# Which biaxial strain in the (001) plane brings ReMoO6 (P4/mmm) to the target in-plane stress?

Here we search for the biaxial strain in the (001) plane at which the in-plane stress of ReMoO6 (P4/mmm) equals −6.146 GPa to within 1.000 GPa, using PET-MAD-S 1.6 in UPET. The settings we can compute are limited to -2, -1, +1 and +2 %.

Our first run is at +1 % and gives 5.935 GPa. The value so far is too high. Since more stretching needs more tensile stress, the next setting to try is −2 %, which gave −14.765 GPa. A linear estimate based on the last two runs gives about −0.8 %. The closest available choice is −1 %, which yields −6.821 GPa. With that, the result is within the tolerance and the search is done.